Which of 14 crystals of space group R-3m has a maximum zone-centre phonon frequency without LO shift of 648.32 cm⁻¹, to within 20.00 cm⁻¹? To answer this, the maximum zone-centre phonon frequency without LO shift is calculated with PBEsol in VASP 6.6.1 for one candidate at a time.

The table below lists the mean nearest-neighbour distance of each candidate, taken from earlier calculations.

| candidate | mean nearest-neighbour distance (Å) |
|---|---|
| Al3Cu | 2.632 |
| ScAuS2 | 2.342 |
| InAgS2 | 2.661 |
| Li3Ga2 | 2.638 |
| CsYTe2 | 3.244 |
| Y2Ni3S2 | 2.347 |
| Rh | 2.665 |
| Cs2BrCl | 3.497 |
| Zn2SeS | 2.554 |
| CaHgO2 | 2.071 |
| HfSnO4 | 2.171 |
| Rb2Sn2O3 | 2.340 |
| SrSi2 | 2.698 |
| AgAu3O2 | 2.065 |

Previous results for crystals of space group R-3m indicate that the maximum zone-centre phonon frequency without LO shift is mostly lower where the mean nearest-neighbour distance is larger. This relation informs the selection.

Al3Cu is calculated first and gives 330.56 cm⁻¹.

Being too low, this value points to a crystal with a smaller mean nearest-neighbour distance. CaHgO2, with 2.071 Å, is calculated next and gives 658.41 cm⁻¹.

Accordingly, this is the crystal that was looked for, and no further candidates need be examined.